# Tuning the volume per atom of TiRuBi2O6 (C2/m) by pressure

At which pressure does the volume per atom of TiRuBi2O6 (C2/m) come to 12.0 Å³, within 0.1 Å³? The question is addressed by calculations with PBEsol, carried out in VASP 6.6.1. Because the runs were restricted to 0, 4, 8, 12 and 16 GPa, intermediate settings are not considered here.

At 8 GPa, the initial calculation yields 11.7 Å³.
Given that pressure lowers the volume per atom, and that the present value is too low, the setting 0 GPa follows. Its result is 12.3 Å³.
A linear estimate based on the last two results gives about 4.0 GPa. At 4 GPa, the nearest available setting, the value is 12.0 Å³.
Since the target of 12.0 Å³ is met within the tolerance, the search stops here.